This record follows a search for the biaxial strain in its plane that brings the ionisation energy of GeSnSe2 (single layer) to 5.28 eV, within 0.02 eV. All runs used HSEsol in VASP. Before these calculations, all structures had been relaxed with rev-vdW-DF2. Calculations are available only at the following settings: 0, +1.2, +2.4 and +3.6 %.

The first run, at 0 %, gives 5.15 eV.
With the first run at the edge of the range and its value too low, there is just one direction left. We continue with +2.4 % and obtain 5.44 eV.
Drawing a straight line through the last two results, we expect the target at about +1.1 %. The run at +1.2 %, the nearest setting we can use, gives 5.29 eV.
This meets the target within the tolerance. In total the search took three runs.